For BAs (rock salt), the aim is a density of 5.90 g/cm³, within 0.02 g/cm³, and the pressure needed for it is sought through calculations with PBEsol in the unnamed code. Runs could be performed at -2, -1, 0, 0.3, 0.7, 1.5, 3, 5, 7.5 and 10 GPa and at no other settings.

To begin with, a run at 0 GPa gives 5.98 g/cm³. Here the value was too high, and pressure raises the density. The next setting chosen on that basis was -1 GPa, giving 5.94 g/cm³. A straight line through the last two runs reaches the target at about -2.00 GPa. The nearest available setting is -2 GPa, which gives 5.89 g/cm³. The result falls within the tolerance, which concluded the search.